Screening crystals of two elements for a prescribed minimum direct gap

Which of the 13 crystals of two elements has a minimum direct gap of 1.124 eV? A result within 0.200 eV is accepted, and the minimum direct gap is obtained for each candidate separately from PBE+D4 calculations in CP2K.

The table below lists the formation energy of the candidates, taken from earlier calculations.

| candidate | structure | formation energy (eV/atom) |
|---|---|---|
| AgBr | rock salt | -0.497 |
| LiH | rock salt | -0.486 |
| CaO2 | I4/mmm | -1.945 |
| P3N5 | Imm2 | -0.356 |
| LiF | rock salt | -3.005 |
| SiO2 | rutile | -2.680 |
| CdSe | wurtzite | -0.552 |
| GaAs | zinc blende | -0.307 |
| CdTe | zinc blende | -0.366 |
| SrO | P6_3/mmc | -2.729 |
| HgO | Imm2 | -0.215 |
| CdS5 | Pmn2_1 | -0.095 |
| HgF2 | rutile | -1.380 |

Earlier results for crystals of two elements show a tendency for a higher formation energy to go with a smaller minimum direct gap, and this tendency guides the search. CdS5 is calculated first. The result is 0.898 eV. As the result is too low, GaAs is taken next, its formation energy of -0.307 eV/atom being lower. The calculation gives 0.369 eV. The result for GaAs has moved away from the target, contrary to the rule of thumb, so the formation energy is evidently not all that matters. The search is nevertheless continued. A value below the target calls for a crystal with a lower formation energy. The choice falls on CdSe (-0.552 eV/atom), which yields 0.601 eV. Drawing a straight line through the two most recent results places the target near a formation energy of -1.104 eV/atom. The candidate closest to this is HgF2 (-1.380 eV/atom), which yields 1.079 eV. Since the target of 1.124 eV is met within the tolerance, this crystal is taken as the answer.